## A target formation energy among crystals that contain nickel

Which of 12 crystals that contain nickel has a formation energy of 0.3603 eV/atom, within 0.0300 eV/atom? The formation energy is calculated with LDA in SIESTA, one candidate at a time. Below is the mean nearest-neighbour distance for each candidate, as found in earlier calculations.

| candidate | structure | mean nearest-neighbour distance (Å) |
|---|---|---|
| AlNiAg2 | F-43m | 2.639 |
| Ni3Ru2Si10 | Immm | 2.329 |
| Co2Ni2IrSi10 | R3m | 2.293 |
| NiAg2Sn | Heusler | 2.746 |
| NiPdSi2 | P2_1 | 2.389 |
| Fe2NiIr | P2/m | 2.497 |
| LiNi3Cu3Sn | Amm2 | 2.471 |
| Al4NiCuIr2 | Cmmm | 2.505 |
| NiRhAs2Se6 | C2 | 2.439 |
| Al4NiRhMo2 | R-3m | 2.548 |
| In2NiSn | Heusler | 2.966 |
| Co4NiCu2Pt | P2/m | 2.444 |

Among crystals that contain nickel, a larger mean nearest-neighbour distance has mostly gone with a higher formation energy in earlier results. The choice follows this trend. For NiPdSi2, the first candidate, the formation energy comes out as -0.4307 eV/atom. The result falls short of the target, so a crystal with a larger mean nearest-neighbour distance follows. NiAg2Sn, with 2.746 Å, gives 0.1974 eV/atom. Too low. Next comes In2NiSn, with a larger mean nearest-neighbour distance of 2.966 Å. Result: 0.3575 eV/atom. A match. Search finished after three runs.